We ask at which biaxial strain in the (0001) plane the mean nearest-neighbour distance of YAlN2 (P3m1) reaches 1.986 Å, within 0.001 Å, and answer this with PBEsol calculations in Quantum ESPRESSO. It should be kept in mind that the calculations were restricted to -2, -1, 0, +1 and +2 %.

Starting at 0 %, the result is 1.978 Å. The current value is too low, and the physics offers a clear guide here: stretching a crystal usually moves its atoms apart. Following this, the search turns to +1 %, where the value is 1.982 Å.

A linear estimate from the last two results places the target near +2.0 %. We therefore run at +2 %, the closest available setting, and obtain 1.986 Å. With the result now inside the tolerance, the search ends. It required three runs in all.